Using PBE in VASP 6.6.1, we calculate the elastic constant C44 of 13 crystals of space group P-43m one by one until one reaches 50 GPa within 3 GPa.

From earlier calculations, the mean nearest-neighbour distance of each candidate is known:

| candidate | mean nearest-neighbour distance (Å) |
|---|---|
| Mg4TiN4 | 2.08 |
| Mg4SnN4 | 2.10 |
| Hf3TiO8 | 2.00 |
| Cs4SnS4 | 2.93 |
| Na3CuI4 | 2.83 |
| Hf3SiO8 | 1.91 |
| NbCu3S4 | 2.34 |
| Na3CuBr4 | 2.64 |
| NaAg3Cl4 | 2.63 |
| Na3CuCl4 | 2.50 |
| LiAg3Cl4 | 2.49 |
| In4AsN3 | 2.28 |
| In4SbAs3 | 2.72 |

The choice follows a trend in earlier results for crystals of space group P-43m: a larger mean nearest-neighbour distance usually comes with a lower elastic constant C44.

NaAg3Cl4 comes first and gives 5 GPa. The value falls short, so we move to Mg4SnN4, with a smaller mean nearest-neighbour distance of 2.10 Å. It returns 75 GPa. From a linear estimate, the target lies at a mean nearest-neighbour distance of about 2.29 Å. Among the candidates left, In4AsN3 is closest with 2.28 Å, giving 50 GPa. With this result the search finds its crystal and stops after three runs.